### HfSnS4 (P-3m1): finding the pressure that gives the wanted mean nearest-neighbour distance

Runs with PBE+D3(BJ) in VASP 6.6.1 are used to pin down the pressure at which the mean nearest-neighbour distance of HfSnS4 (P-3m1) equals 2.558 Å, to within 0.001 Å. For reference, the available settings are 0, 0.5, 1 and 2 GPa, and no others.

The first run, at 0.5 GPa, gives 2.554 Å.

Current result too low. Physically, pressure usually brings the atoms closer together. That points towards 0 GPa, which returns 2.558 Å.

Inside the tolerance, so no further runs are needed. Two runs in all.